I looked for a formation energy of -0.78 eV/atom, within 0.10 eV/atom, among 14 crystals that contain lead. Each candidate was calculated in turn, using PBEsol in CP2K. The table lists the mean nearest-neighbour distance of every candidate. These values come from earlier calculations.

```
candidate       structure  mean nearest-neighbour distance (Å)
ZrHfTiPb3O9            Pm                                2.082
SnPbO3               P4mm                                2.156
La2ZrPbO6             R-3                                2.197
Pb2SbI               P3m1                                3.185
Cs2SnPbCl6           P4/m                                2.971
SnPb3C2             P-3m1                                2.136
KBaNbPbO6           F-43m                                2.202
PbZrO3               P4mm                                2.147
GePbTeS               R3m                                2.885
GePbTeSe           P4/mmm                                3.025
NbSnPb2O6            I4/m                                2.156
Pb4TeSeS2            P2/m                                3.037
In2Pb        antifluorite                                3.173
Lu2Pd2Pb           P4/mbm                                2.856
```

Earlier results for crystals that contain lead show that those with a larger mean nearest-neighbour distance mostly have a higher formation energy. I used that to pick the next candidate. The first candidate was In2Pb. Its formation energy came out at 0.17 eV/atom. The result was above the target. So I went to a smaller mean nearest-neighbour distance and chose GePbTeS (2.885 Å). That gave -0.33 eV/atom. That is too high, so I picked a crystal with a smaller mean nearest-neighbour distance: Lu2Pd2Pb, at 2.856 Å. It gave -0.81 eV/atom. This one fits, so I stopped here.